# Target electron affinity: a search through films that contain platinum

Goal: among 10 films that contain platinum, a crystal with an electron affinity of 4.833 eV (within 0.100 eV). Each candidate was run singly with HSE06@PBE in GPAW 26.7.0. The crystal structures had been relaxed with PBEsol before these calculations.

Known from previous calculations, the band gap of the candidates was as follows.

```
candidate,crystal structure,film,band gap (eV)
PdPtSe2S2(001),P2_1/c,11.2 Å,0.45
K4PdPt(11-20),R-3m,10.7 Å,1.21
K2PtC2(11-20),–,"10 Å, K at the surface",1.51
PtS(101),P4_2/mmc,12.1 Å,1.35
Rb4PdPtC4(010),C2/m,8.0 Å,1.62
PtI2(010),P2_1/c,12.8 Å,1.03
KNaPtC2(11-20),–,"10 Å, Na at the surface",1.16
Li2PtF6(001),P4_2/mnm,18.3 Å,4.60
PdPtSe4(001),P2_1/c,11.8 Å,0.74
Mg2Pt3O8(0001),R-3m,4.8 Å,3.41
```

For films that contain platinum, earlier results showed band gap and electron affinity moving in opposite directions: where the band gap was larger, the electron affinity was mostly smaller. The candidates were chosen accordingly.

1. Started with Rb4PdPtC4(010), which gave 1.728 eV.
2. The last result was below the target. Next was PdPtSe2S2(001), chosen for its smaller band gap of 0.45 eV, and it gave 4.858 eV.

The value fell within the tolerance, so the search ended with this crystal.